Using r2SCAN in VASP, I search for the strain along [110] under uniaxial stress at which the maximum zone-centre phonon frequency without LO shift of LaTeCl (P4/nmm) equals 247 cm⁻¹, within 2 cm⁻¹. For this question, I am limited to -3.6, -2.4, -1.2 and 0 %.

My first run is at 0 %. The result is 236 cm⁻¹. My first run used a setting at the end of the range, and its value came out too low. Only settings on one side remain, so I try -2.4 % next, which gives 257 cm⁻¹. Fitting a straight line through the two latest runs, I estimate -1.3 %. At -1.2 %, the closest setting available, the value is 246 cm⁻¹. With this I have reached 247 cm⁻¹ within the tolerance, after three runs in all.